Finding the pressure that gives GaAl3N4 (Pm-3m) a chosen minimum direct gap

At which pressure does the minimum direct gap of GaAl3N4 (Pm-3m) reach 2.935 eV, within 0.020 eV? Calculations with r2SCAN+D3(BJ) in GPAW answer this. The structures used here are not relaxed with the present method but had been relaxed earlier with PBEsol. We are restricted to the settings 0, 3, 6, 9 and 12 GPa, since these are the only ones for which calculations can be run.

Starting at 0 GPa, we find 2.564 eV. A value that is too low at the very edge of the range leaves only one side to search. Of the settings on that side, 6 GPa comes next. It gives 2.775 eV. This is closer, but not yet close enough. Going further in the same direction, to 9 GPa, we obtain 2.874 eV. By a linear estimate from the two latest runs the target lies at about 10.8 GPa, so the next run is made at 12 GPa, the nearest setting available. It gives 2.971 eV. Between the results for 9 GPa and 12 GPa, which are neighbours among the available settings, lies the target of 2.935 eV. Neither result falls within the tolerance, so no setting satisfies the search. The nearer is 12 GPa, giving 2.971 eV, and a straight line between the two results would reach the target at about 10.9 GPa.